The task is to identify which of 12 crystals that contain selenium has a band gap of 2.329 eV within 0.090 eV. Candidates are calculated one after another with r2SCANh, using the unnamed plane-wave code. Structural relaxation was carried out with r2SCAN before the calculations reported here.

The following table gives the known mean atomic mass of each candidate.

| candidate | mean atomic mass (u) |
|---|---|
| SnPb3Te2Se2 (Pm) | 144.2 |
| PtPb3Te2Se2 (Pm) | 153.7 |
| LiTaCu2Se4 (P-42m) | 78.9 |
| Cd2TeSe (I-42d) | 107.8 |
| Pb8Te4SeS3 (R-3m) | 146.4 |
| Mg2TeSe (I-42d) | 63.8 |
| MgCdSeS (Pmm2) | 61.9 |
| Mg2Zn2SeS3 (P3m1) | 44.3 |
| Zn2TeSe (I-42d) | 84.3 |
| CdHgSeS (Pmm2) | 106.0 |
| ZnCdSeS (Pmm2) | 72.2 |
| CdPbSeS (Pmm2) | 107.7 |

Among crystals that contain selenium, earlier results indicate that the band gap is mostly smaller where the mean atomic mass is higher. This trend was used in selecting candidates.

A first calculation is performed for Mg2TeSe and yields a band gap of 3.499 eV. With the result above the target, Cd2TeSe is selected next for its higher mean atomic mass of 107.8 u. This yields 1.535 eV. From a linear estimate, a mean atomic mass of about 90.0 u is expected to give the target. The calculation is therefore performed for Zn2TeSe (84.3 u), the closest remaining candidate, giving 2.309 eV. This crystal is thus the one sought, and no further candidates were calculated. In total, three runs were made.